Using PBE+D3(BJ) in GPAW 26.7.0, I look for the biaxial strain in the (0001) plane at which the density of Mo2TeSe3 (P3m1) equals 7.558 g/cm³, within 0.020 g/cm³. You can choose among -3, -2, -1 and 0 %, since these are the settings at which runs can be done.

I start at -3 % and get 7.815 g/cm³. The current result is too high. I use the fact that stretching a crystal usually lowers its density to choose the side, and run -2 %. The result is 7.690 g/cm³. The linear estimate from the last two runs is about -0.9 %. I use -1 %, the nearest available setting, which gives 7.568 g/cm³. That is close enough to 7.558 g/cm³, and the search ends.

The following table gathers the runs described above, listed in the order I ran them.

```
strain (%)	density (g/cm³)
-3	7.815
-2	7.690
-1	7.568
```